The aim is to find, among 13 crystals of three elements, one with an elastic constant C13 of 33.14 GPa to within 5.00 GPa. Each candidate was calculated in turn with PET-OMat-S in UPET 0.3.1. Previous calculations provide the volume per atom for every candidate, listed below.

| candidate | volume per atom (Å³) |
|---|---|
| MnFe3Pt2 (P4/mmm) | 12.8 |
| AuSnBi (P3m1) | 27.5 |
| MoSiC2 (P3m1) | 11.6 |
| LaAlO3 (R-3c) | 11.1 |
| AlPbP (P3m1) | 26.3 |
| InCoNi (P6_3/mmc) | 14.0 |
| ZnCdTe2 (R3m) | 32.9 |
| CoPdSn2 (P-3m1) | 18.9 |
| ScTaPd6 (P4/mmm) | 15.8 |
| Ga6SbP5 (P3m1) | 22.2 |
| Ti5Al10Rh (P4mm) | 15.7 |
| CrW3N4 (P3m1) | 11.6 |
| AlCu2Pt (R3m) | 13.4 |

Among earlier results for crystals of three elements, those with a larger volume per atom mostly have a lower elastic constant C13, which guides the choice here. Starting with InCoNi, we obtain 46.78 GPa. The value is too high, so the next candidate, Ti5Al10Rh, has a larger volume per atom (15.7 Å³). It yields 77.88 GPa. For Ti5Al10Rh the value went the wrong way despite the rule of thumb, which shows that the volume per atom does not decide everything. We carried on. Since the value lay above the target, the next candidate was Ga6SbP5, which has a larger volume per atom of 22.2 Å³, and its calculation returned 30.27 GPa. So this is the one, and the search is complete after three runs.